# TaW6 (C2/m): solving for the biaxial strain in the (001) plane at a given mean nearest-neighbour distance

The task is to find the biaxial strain in the (001) plane that puts the mean nearest-neighbour distance of TaW6 (C2/m) at 2.7244 Å, with a tolerance of 0.0030 Å. We calculate with EAM, using LAMMPS. The available settings are -3.6, -2.4, -1.2 and 0 %. There are no runs at any other setting.

Starting point: 0 %, which gives 2.7391 Å.

We know that stretching a crystal usually moves its atoms apart. With the current value too high, that points to −1.2 %, and the run there gives 2.7233 Å.

That is within the tolerance, so the search stops here.

Between the runs, interpolation puts exactly 2.7244 Å at roughly −1.12 %.